A target lattice parameter a of 3.9429 Å for Sr2MgTeO6 (P4/mmm), within 0.0020 Å, is approached by varying the pressure, with each run computed using r2SCAN+D4 in VASP. The search was confined to the discrete settings 0, 2, 4 and 6 GPa.

The search is started at 6 GPa, where 3.9013 Å is obtained.

The current value was too low. Given that pressure usually shortens the lattice parameters, a run at 4 GPa was carried out, and 3.9146 Å was found.

A straight line through the last two runs reaches the target at about -0.3 GPa. The nearest available setting, 0 GPa, gives 3.9435 Å.

The target of 3.9429 Å is thus met within the tolerance, and no further runs were required.